We determine, with r2SCAN calculations in GPAW 26.7.0, the strain along [0001] under uniaxial stress that brings the minimum direct gap of SiC (wurtzite) to 4.660 eV within 0.020 eV. All calculations start from structures relaxed with PBEsol. The available settings are limited to -2.4, -1.2, 0, +1.2 and +2.4 %.

At 0 %, the first run yields 4.493 eV. This falls short of the target. A second run at -2.4 % is needed to find the direction, and it gives 4.313 eV. Drawing a straight line through the last two results gives about +2.2 % for the target. We use +2.4 %, the nearest available setting, and obtain 4.654 eV. With this result inside the tolerance, the search is complete after three runs.